PBEsol+D3(BJ) calculations in GPAW, one candidate at a time, seek a band gap of 2.98 eV (within 0.10 eV) among 10 crystals that contain sodium. All calculations use structures relaxed earlier with PBEsol. Known mean atomic mass of the candidates:

| candidate | structure | mean atomic mass (u) |
|---|---|---|
| NaLaMg4P4 | P2/m | 38.30 |
| Na6AsPSe4S4 | P1 | 43.00 |
| NaNO2 | Imm2 | 17.25 |
| Na2BeSnSe4 | I-42m | 61.20 |
| NaN3 | C2/m | 16.25 |
| Na2ZnS2 | Ibam | 35.10 |
| NaAuTe | P6_3/mmc | 115.85 |
| NaLaMg4As4 | P2/m | 55.88 |
| NaLiTe2 | P6_3/mmc | 71.28 |
| NaLiCu2Se2 | Immm | 52.49 |

For crystals that contain sodium, earlier results link a higher mean atomic mass mostly to a smaller band gap. The search uses this to choose candidates.

Starting with NaN3 gives 3.90 eV.

To bring the value down, NaLaMg4P4 with a higher mean atomic mass (38.30 u) is calculated next: 0.92 eV.

A linear estimate from the last two results places the target near a mean atomic mass of 23.06 u. The closest remaining candidate is NaNO2, at 17.25 u, giving 2.41 eV.

Mean atomic mass of the wanted crystal, as inferred from the results and the search rule: between 16.25 u and 17.25 u. No untried candidate lies in this range, so the search stops here. The closest value, 2.41 eV, belongs to NaNO2.